**Which of the films that contain antimony has the ionisation energy we want**

Here is how I searched the 14 films that contain antimony for one with an ionisation energy of 4.791 eV, to within 0.030 eV. Each ionisation energy was calculated separately with LAK in VASP 6.6.1. The crystal structures themselves had been relaxed beforehand with r2SCAN. Each candidate's band gap was already available from earlier calculations, and the table below lists them.

```
candidate        crystal structure    film  band gap (eV)
TiCoSb(110)           half-Heusler  12.5 Å          0.389
AlInSbP(11-20)                P3m1   4.2 Å          2.041
AlIn2Sb3(11-20)               P3m1   9.1 Å          1.123
AlSb(11-20)               wurtzite   8.7 Å          1.663
AlGa2Sb2As(010)               Imm2   8.6 Å          1.043
CdSb(010)                     Pbca  12.4 Å          0.817
Al4GaSb5(010)                 Imm2  10.9 Å          0.966
GaIn2Sb3(010)                 Imm2  20.3 Å          0.583
Ge2BiSbTe5(010)                 Cm  12.1 Å          0.689
PbSbS2Br(100)                 C2/m  20.5 Å          1.084
Al2GaSb3(010)                 Imm2   6.5 Å          0.402
ScNiSb(110)           half-Heusler  12.8 Å          0.211
Al5SbAs2P2(010)               Imm2   8.1 Å          1.112
GaSb(10-10)               wurtzite  14.9 Å          0.712
```

Since earlier results for films that contain antimony show that a larger band gap mostly comes with a higher ionisation energy, I let this guide the choice.

The search began with CdSb(010), at 4.577 eV. The value fell short, so I went on to PbSbS2Br(100), whose band gap of 1.084 eV is larger. It came out at 5.238 eV. The last two results, joined by a straight line, point to a band gap of about 0.903 eV. Among the remaining crystals Al4GaSb5(010) is closest, with 0.966 eV, and it gave 4.933 eV. No match turned up. Based on the rule behind the search and on what we have so far, the band gap of the crystal we are after ought to lie between 0.817 eV and 0.966 eV. The untried candidates all fall outside that range, so the search stops here, with Al4GaSb5(010) at 4.933 eV as the closest result.